Among 12 crystals that contain sulfur, the aim is to find a crystal with a band gap of 3.373 eV, within 0.100 eV. The calculations use G0W0@PBE in VASP and treat one candidate at a time. Structural relaxation had been done earlier, with PBEsol.

Each candidate's mean atomic mass is known beforehand and is shown in the following table.

```json
[
  {"candidate": "Na3LiS4", "structure": "P-3m1", "mean atomic mass (u)": 26},
  {"candidate": "Ba4TeS3", "structure": "Pm-3m", "mean atomic mass (u)": 97},
  {"candidate": "BaS3", "structure": "P-42_1m", "mean atomic mass (u)": 58},
  {"candidate": "AlInS3", "structure": "R3c", "mean atomic mass (u)": 48},
  {"candidate": "Pb4SeS3", "structure": "Pm-3m", "mean atomic mass (u)": 125},
  {"candidate": "Tl3AsSe2S", "structure": "Cm", "mean atomic mass (u)": 125},
  {"candidate": "HgPbS2", "structure": "P-4m2", "mean atomic mass (u)": 118},
  {"candidate": "Li4SO", "structure": "P4/mmm", "mean atomic mass (u)": 13},
  {"candidate": "Al4TeSeS2", "structure": "Pm", "mean atomic mass (u)": 47},
  {"candidate": "Na3AsS4", "structure": "I-43m", "mean atomic mass (u)": 34},
  {"candidate": "Al2SeS", "structure": "Pmn2_1", "mean atomic mass (u)": 41},
  {"candidate": "Al2S3", "structure": "R3", "mean atomic mass (u)": 30}
]
```

Since earlier results for crystals that contain sulfur show that those with a higher mean atomic mass mostly have a smaller band gap, the mean atomic mass of each candidate offered a guide to where its band gap would lie. The first candidate is BaS3, and its band gap comes out as 2.596 eV. The result lies below the target. The next candidate therefore has a lower mean atomic mass: Al2S3, at 30 u, which gives 3.360 eV. This crystal is the one that was looked for, and the search ends after two runs.